The question is at which biaxial strain in the (100) plane the in-plane stress of CaMgHN (I4_1md) reaches -2.5 GPa, within 0.2 GPa. I approached it with PBE calculations in VASP 6.6.1. The available settings are limited to -1.5, -0.75, +0.75 and +1.5 %, so the answer has to be taken from among these.

At -0.75 %, the calculation gives -1.1 GPa. Because more stretching needs more tensile stress, and the current value is too high, the appropriate next step is -1.5 %. The run there gives -2.4 GPa. The result is within the tolerance, which ends the search after two runs.